Using VASP 6.6.1 with rev-vdW-DF2, runs at several values of the biaxial strain in the (0001) plane are made until the density of Ge2Sb2Te5 (P-3m1) is within 0.02 g/cm³ of 6.20 g/cm³. Runs are available only at the following settings: -3, -1.5, 0, +1.5 and +3 %.

The first run, at +3 %, gives 6.10 g/cm³. Going to 0 % is the natural next step, because the value is too low and stretching a crystal usually lowers its density. The run at 0 % gives 6.28 g/cm³. From a straight line through the two latest results, the target should be reached at roughly +1.3 %. At +1.5 %, the nearest setting available, the result is 6.19 g/cm³. That falls within the tolerance, which completes the search in three runs.